This section looks for the share of Zn replaced by Cd that brings the lattice parameter a of ZnTe (zinc blende) to 6.1552 Å within 0.0030 Å. Each run is an HSE06 calculation in the unnamed plane-wave code. You can pick from 0, 3.7, 6.25 and 12.5 %, and no other settings are possible for the runs.

Our starting point is 3.7 %, with a result of 6.1623 Å. Too high so far. To see which way the value moves, we try 6.25 % and get 6.1712 Å.

Fitting a straight line to the last two points gives about 1.7 %. The closest setting we can use is 0 %, with a result of 6.1456 Å. No available setting hits the target. The settings 0 % and 3.7 % are neighbours, and 6.1552 Å falls between their results without either coming close enough. The best we have is 3.7 %, which gives 6.1623 Å. Interpolating linearly between them, the target would be reached at about 2.1 %.